**Screening crystals of space group I4/mmm by c-axis Drude plasma energy**

Calculations with PBEsol in Quantum ESPRESSO 7.5 are run on one candidate at a time to find which of 11 crystals of space group I4/mmm has a c-axis Drude plasma energy of 4.29 eV, within 0.30 eV. For each candidate, the Fermi velocity is already available from earlier calculations and is collected in the table that follows.

```
candidate	mean Fermi velocity (×10⁵ m/s)
Ta2CuIr	4.518
TiIn2	3.802
Pt2Si	10.560
Pt2Ge	10.391
Zr2Ag	4.168
NbW2	8.403
TiGa3	5.560
Cu2Pt	7.840
Pt2Sn	10.477
TaAl3	3.522
Fe2NiPt	4.460
```

Among crystals of space group I4/mmm, earlier results indicate that a higher Fermi velocity mostly goes with a higher c-axis Drude plasma energy, so the search was steered by the Fermi velocity of each candidate.

Calculating Pt2Sn first yields a c-axis Drude plasma energy of 8.54 eV. The result is too high. A crystal with a lower Fermi velocity is chosen next, namely TiGa3, with 5.560 ×10⁵ m/s, and the calculation gives 4.33 eV. This crystal is therefore the one the search was looking for, found after two runs.